We calculate the change in volume per atom of 11 yttrium-doped crystals one after another, with PBE in the unnamed plane-wave code, until one lands within 0.20 % of 1.59 %.

From earlier calculations, the candidates have the following distances to the site's neighbours:

```
candidate  crystal structure                     defect  mean distance to neighbours (Å)
Mg2Zn5O7                 R3m  Y-doped, cell of 42 atoms                            2.145
La2Ti2O7              Cmc2_1  Y-doped, cell of 44 atoms                            2.376
Mg2Zn3O5                R-3m  Y-doped, cell of 40 atoms                            2.230
ZrHf3O8                 Amm2  Y-doped, cell of 24 atoms                            2.291
ZrO2                  P2_1/c  Y-doped, cell of 24 atoms                            2.290
Ba3P4                   Fdd2  Y-doped, cell of 28 atoms                            3.094
HfTiSi4                 C2/m  Y-doped, cell of 36 atoms                            2.817
ScAl2InO6                 R3  Y-doped, cell of 40 atoms                            2.289
La5Sb3              P6_3/mcm  Y-doped, cell of 32 atoms                            3.339
Sc7InN8                 C2/m  Y-doped, cell of 48 atoms                            2.337
LaTe               rock salt  Y-doped, cell of 32 atoms                            3.153
```

The choice follows a trend seen in earlier results for yttrium-doped crystals. Those with a larger distance to the site's neighbours mostly have a smaller change in volume per atom.

We start with Y-doped Mg2Zn3O5. Its change in volume per atom comes out as 4.52 %. That is too high, so the next candidate has a larger distance to the site's neighbours: Y-doped HfTiSi4, at 2.817 Å. It gives 1.69 %. That is within the tolerance, so this crystal is the one sought. The search stops here.